The task is to find, among 12 crystals of space group Pm-3m, one with a transverse speed of sound of 3.5 km/s, within 0.1 km/s. Candidates are calculated one by one with PET-OMAD-S in UPET.

The table lists the volume per atom of each candidate. The values come from earlier calculations.

```
candidate	volume per atom (Å³)
ZrHf3N4	11.5
La3ScP4	25.1
CsRb3F4	23.3
Zr3TaC4	12.2
Lu3PbC	21.3
K4BrCl3	31.7
CsK3Cl4	33.9
Rb4I3F	44.2
Ti3PbB	16.1
Ba3PbTe4	39.9
CdPb3F8	16.0
Sc4Bi3Sb	25.7
```

Earlier results for crystals of space group Pm-3m show a trend. Those with a larger volume per atom mostly have a lower transverse speed of sound. This guides the choice. The search begins with Ba3PbTe4, whose transverse speed of sound is 1.6 km/s. Too low. Next comes a crystal with a smaller volume per atom, CdPb3F8 (16.0 Å³). Result: 1.7 km/s. Since the result is too low, the next candidate has a smaller volume per atom. This is ZrHf3N4, with 11.5 Å³. Its result: 3.5 km/s. That is close enough to 3.5 km/s. This crystal is the answer.